This brief looks for the biaxial strain in the (0001) plane at which Al3In5N8 (P3m1) has a minimum direct gap of 0.366 eV, to within 0.006 eV. The calculations use PBE and are run with ABINIT 10.8.3. For reference, the available settings are -1.6, -0.8, 0, +0.8 and +1.6 %, and no others.

The search starts at +1.6 %, with a result of 0.385 eV.

A value above the target at the outermost setting leaves settings on one side only. The next, +0.8 %, yields 0.368 eV.

The value is now close enough to 0.366 eV, and the search ends after two runs.